Here we search 11 crystals of space group P-3m1 for an elastic constant C13 of 164.29 GPa within 6.00 GPa. We run r2SCAN calculations in the unnamed plane-wave code, one candidate after the other.

For each candidate, the volume per atom is known from previous calculations. We list these values first.

```json
[
  {"candidate": "Na2PdC2", "volume per atom (Å³)": 17.91},
  {"candidate": "TaNbN2", "volume per atom (Å³)": 10.80},
  {"candidate": "Ba3ZrTi2O9", "volume per atom (Å³)": 13.40},
  {"candidate": "Cs2PdC2", "volume per atom (Å³)": 29.48},
  {"candidate": "K2PdC2", "volume per atom (Å³)": 23.83},
  {"candidate": "AlIn2Sb3", "volume per atom (Å³)": 26.63},
  {"candidate": "Eu3Te2S", "volume per atom (Å³)": 31.67},
  {"candidate": "TaMo2C2N", "volume per atom (Å³)": 10.56},
  {"candidate": "CuAgSn2", "volume per atom (Å³)": 20.85},
  {"candidate": "Rb2PdC2", "volume per atom (Å³)": 26.46},
  {"candidate": "YIn2N3", "volume per atom (Å³)": 13.27}
]
```

Earlier results for crystals of space group P-3m1 suggest a trend: a larger volume per atom usually comes with a lower elastic constant C13. The choice of candidates follows this trend.

1. Our first calculation is for Rb2PdC2, with a result of 10.31 GPa.
2. That is too low, so we turn to a crystal with a smaller volume per atom: TaMo2C2N, with 10.56 Å³. It gives 239.23 GPa.
3. From the last two results, a straight line suggests a volume per atom of roughly 15.77 Å³. Among the candidates still open, Na2PdC2 is closest with 17.91 Å³. It gives 17.06 GPa.
4. Drawing a straight line through the two latest results, we expect the target at a volume per atom of about 13.04 Å³. We take YIn2N3, at 13.27 Å³, and obtain 92.42 GPa.
5. To bring the result up, we pick a crystal with a smaller volume per atom, namely TaNbN2 at 10.80 Å³. The calculation gives 167.94 GPa.

That is within the tolerance, so this crystal is the one we wanted.